We want the strain along [1-100] under uniaxial stress that brings the uniaxial stress of GeO2 (P3_221) to −0.332 GPa, to within 0.070 GPa. Calculations with SevenNet-0 in SevenNet are used to find it. The available settings are -1.5, -0.75, +0.75 and +1.5 %. Calculations at any other setting cannot be requested.

The search begins with a run at −1.5 %, which gives −0.746 GPa.

The current value is too low. Since more stretching needs more tensile stress, the next setting has to lie on the side that corrects this, which is −0.75 %. It gives −0.370 GPa.

That is close enough to −0.332 GPa to fall within the tolerance, and the search stops after two runs.